### Finding a crystal with a chosen maximum gap near the Fermi level among point defects in crystals that contain indium

We search 15 point defects in crystals that contain indium for one with a maximum gap near the Fermi level of 1.7 eV, allowing 0.1 eV either way. Each candidate is calculated on its own, with PBEsol in the unnamed plane-wave code.

Each candidate's distance to the site's neighbours is known from earlier calculations, as shown in this table:

| candidate | crystal structure | defect | mean distance to neighbours (Å) |
|---|---|---|---|
| CuInS2 | P-4m2 | 25% Zn | 2.34 |
| ScAlInN3 | P-3m1 | Pb-doped, cell of 48 atoms | 2.34 |
| InAgSe2O8 | C2/m | F-doped, cell of 48 atoms | 1.99 |
| In2CdO4 | spinel | 6.25% Mg | 2.13 |
| Mg2InAgTe4 | I-42m | Ga-doped, cell of 32 atoms | 2.65 |
| AlGa6InN8 | Pm | 6.25% C | 1.96 |
| InCuO2 | R-3m | Hg-doped, cell of 28 atoms | 2.36 |
| In6SbAs2P3 | P31m | O-doped, cell of 36 atoms | 2.32 |
| In2CdTe4 | I-4 | Ga-doped, cell of 35 atoms | 2.68 |
| Al2GaInO6 | Cm | Si-doped, cell of 30 atoms | 1.66 |
| Sc2GaInO6 | R3 | Zn-doped, cell of 40 atoms | 2.09 |
| Al2GaInN4 | P-42m | Ge-doped, +1% biaxial strain in the (001) plane, cell of 32 atoms | 1.92 |
| InS | – | Ga-doped, sheet, cell of 36 atoms | 2.42 |
| Sc3Ga2InN6 | Cm | Si-doped, cell of 24 atoms | 2.01 |
| Al3In4Sb7 | Cm | Bi-doped, cell of 42 atoms | 2.86 |

We can use a trend seen in earlier results for point defects in crystals that contain indium. Those with a larger distance to the site's neighbours mostly have a smaller maximum gap near the Fermi level, which tells us where to look.

First we calculate Zn-doped Sc2GaInO6 and get a maximum gap near the Fermi level of 3.0 eV. The value is above the target. We move to a larger distance to the site's neighbours and pick Ga-doped Mg2InAgTe4, with 2.65 Å, which gives 1.1 eV. A linear estimate based on the last two results points to a distance to the site's neighbours of about 2.47 Å. We pick Ga-doped InS, whose distance to the site's neighbours of 2.42 Å is nearest among the remaining crystals, and get 1.8 eV. This is the one we were after, with the target of 1.7 eV met, and the search ends after three runs.